Using VASP with PBE, the work function was computed candidate by candidate to find which of 10 films that contain gallium comes to 4.02 eV within 0.02 eV. From earlier calculations, the mean nearest-neighbour distance is already known for every candidate. These values are collected below.

```
candidate       crystal structure                     film  mean nearest-neighbour distance (Å)
Ti2AlGa(110)               P4/mmm                    6.0 Å                                2.775
GaW4S8(001)                 F-43m                   14.7 Å                                2.338
ZrGa3(100)                 I4/mmm                    3.9 Å                                2.693
Ga2In3(100)                I4/mmm                    3.4 Å                                3.047
Al3GaPt4(001)                   –  10 Å, Ga at the surface                                2.561
YGa2(11-20)                P6/mmm                    6.3 Å                                2.735
TiGaCo2(110)                    –   8 Å, Ga at the surface                                2.474
Ga4Ni3(001)                  C2/m                   13.9 Å                                2.414
TiGa2Co3(110)                   –  12 Å, Ti at the surface                                2.468
AlGa2As2N(010)               Imm2                    5.7 Å                                2.197
```

In earlier results for films that contain gallium, a larger mean nearest-neighbour distance usually came with a smaller work function. Candidates were selected with this in mind.

The search opens with TiGaCo2(110), whose work function comes out at 4.69 eV. Too high. A crystal with a larger mean nearest-neighbour distance is chosen, Ga2In3(100) (3.047 Å), and gives 4.02 eV. The search thus ends with this crystal, which meets the target within the tolerance.